The workflow varies the pressure for Y2CuO4 (I4/mmm). It stops when the calculated mean nearest-neighbour distance is within 0.0010 Å of 2.1002 Å. All runs use PET-OMat-S in UPET. Calculations are restricted to the settings 0, 2, 4, 6 and 8 GPa.

The first run is at 0 GPa. It gives 2.1151 Å.
The value so far is too high. Since pressure usually brings the atoms closer together, the next setting is taken from the side this points to. That setting is 4 GPa. It gives 2.1004 Å.
This value lies within the tolerance. The search is complete after two runs.